The question is at which biaxial strain in the (001) plane the product of resistivity and mean free path of HfH2 (I4/mmm) reaches 18.796 ×10⁻¹⁶ Ω m², within 0.100 ×10⁻¹⁶ Ω m². I answer it with LDA calculations in VASP. I can run the calculations at -1.6, -0.8, 0, +0.8 and +1.6 % and at no other settings.

My first run is at 0 %. It gives 18.381 ×10⁻¹⁶ Ω m². The value lies below the target. To find the direction, I add a run at −0.8 %, which gives 18.157 ×10⁻¹⁶ Ω m². Drawing a straight line through the last two results, I expect the target near +1.48 %. I run the nearest available setting, +1.6 %, and get 19.279 ×10⁻¹⁶ Ω m². Going by a straight line through the last two points, the target lies at about +0.57 %. So I take +0.8 %, the nearest setting, which gives 18.750 ×10⁻¹⁶ Ω m². It falls within the tolerance, which ends the search after four runs.